At which thickness of a film with (11-20) faces does the electron affinity of MgZnO2 (P3m1) reach 3.508 eV, within 0.010 eV? I answer this with HSE06@PBE calculations in GPAW. I used structures that had been relaxed beforehand with PBE. The available settings are 4.9, 6.6, 8.2 and 9.9 Å, and I have no runs between them.

The first run, at 4.9 Å, gives 3.269 eV.

The first run uses the setting at one end of the range and gives a value that is too low. Only settings on one side remain, so 6.6 Å comes next. It gives 3.389 eV.

The last step helped but not enough, so I go on to 8.2 Å, which gives 3.441 eV.

I move further in the same direction to 9.9 Å, since the last step was not enough. This gives 3.505 eV.

That is close enough to the target of 3.508 eV, and the search ends here.